# Screening of point defects in crystals that contain gallium by maximum gap near the Fermi level

Task: among 13 point defects in crystals that contain gallium, find one with a maximum gap near the Fermi level of 2.36 eV ± 0.10 eV. Candidates are calculated one by one with PBEsol in VASP. The distance to the site's neighbours of each candidate, taken from earlier calculations, is listed below.

```
candidate    crystal structure                      defect  mean distance to neighbours (Å)
GaInO3                     R3c                    12.5% Mo                             2.10
Ga3SbAsP                  Imm2  Al-doped, cell of 30 atoms                             2.51
LiGaPb2O6                P-31m  Sb-doped, cell of 30 atoms                             2.00
AlGa2InO6                   R3  Si-doped, cell of 40 atoms                             1.83
GaAlN2                      Cm                      25% Si                             1.79
Ga3InAs2P2                 R3m  Ge-doped, cell of 32 atoms                             2.45
Sc2Ga3InN6                  Pm  Al-doped, cell of 24 atoms                             2.11
Ga2HgTe4                   I-4  Ge-doped, cell of 35 atoms                             2.70
Al3Ga3Sb2P4               Pmm2                    8.33% Ge                             2.53
GaAlAs2                   P3m1  Zn-doped, cell of 36 atoms                             2.44
Al5GaN6                   P31m                      20% Cd                             2.22
Ga5InN6                     R3  Si-doped, cell of 24 atoms                             1.78
AlGaO3                     R32                      25% Zn                             2.06
```

Earlier results for point defects in crystals that contain gallium show that those with a larger distance to the site's neighbours mostly have a smaller maximum gap near the Fermi level. This trend, which holds for point defects in crystals that contain gallium, was used to guide the choice.

Al-doped Ga3SbAsP is calculated first: 0.32 eV.

To raise the value, Sb-doped LiGaPb2O6 is calculated (distance to the site's neighbours 2.00 Å, smaller): 0.53 eV.

Since the result is too low, GaAlN2 with 25% Si follows, its distance to the site's neighbours being smaller at 1.79 Å. It gives 2.94 eV.

A straight line through the last two results puts the target at a distance to the site's neighbours of about 1.84 Å. Of those left, Si-doped AlGa2InO6 comes nearest (1.83 Å) and gives 2.44 eV.

With this result the search ends, since this crystal is the one being looked for.